**Which of the point defects in crystals that contain sulfur reaches a target change in volume per atom**

The question is which of 11 point defects in crystals that contain sulfur has a change in volume per atom of 1.01 %, within 0.10 %. To answer it, the change in volume per atom is calculated with PET-OMat-S+D3(BJ) in UPET, one candidate after the other. The distance to the site's neighbours of each candidate is known from earlier calculations and is listed below.

| candidate | crystal structure | defect | mean distance to neighbours (Å) |
|---|---|---|---|
| WMo3SeS7 | P3m1 | 16.7% Re | 2.3994 |
| LaGaS2O | Pbcm | Cl-doped, cell of 40 atoms | 2.5620 |
| Sn3SeS5 | P3m1 | I-doped, cell of 36 atoms | 3.0341 |
| HfPtSe2S2 | Pm | P-doped, cell of 24 atoms | 2.5672 |
| WSeS | P-6m2 | Bi-doped, cell of 36 atoms | 2.8504 |
| WMoTe2S2 | P3m1 | 25% Cl | 2.5450 |
| Cd2HgTe2S | P3m1 | I-doped, cell of 24 atoms | 3.0550 |
| HfS3 | P2_1/m | Ge-doped, cell of 32 atoms | 2.8149 |
| W2Se3S | Cm | 25% Nb | 2.5528 |
| PtSnSe2S2 | P2/m | Rh-doped, cell of 24 atoms | 2.4604 |
| Rb2MnS2 | Ibam | Cu-doped, cell of 30 atoms | 2.4017 |

Earlier results for point defects in crystals that contain sulfur show that those with a larger distance to the site's neighbours mostly have a larger change in volume per atom. This guides the choice of candidates. First in line is WMoTe2S2 with 25% Cl, with a calculated value of 0.74 %. The value falls short of the target, so the next choice is P-doped HfPtSe2S2, whose distance to the site's neighbours is larger at 2.5672 Å. Its result is -1.35 %. For P-doped HfPtSe2S2, the result moved away from the target. This shows that the distance to the site's neighbours is not the whole story. The search goes on from here. To bring the value up, the search moves to a larger distance to the site's neighbours. With 3.0341 Å, I-doped Sn3SeS5 is chosen, and it gives 1.00 %. This crystal meets the target within the tolerance, which ends the search after three runs.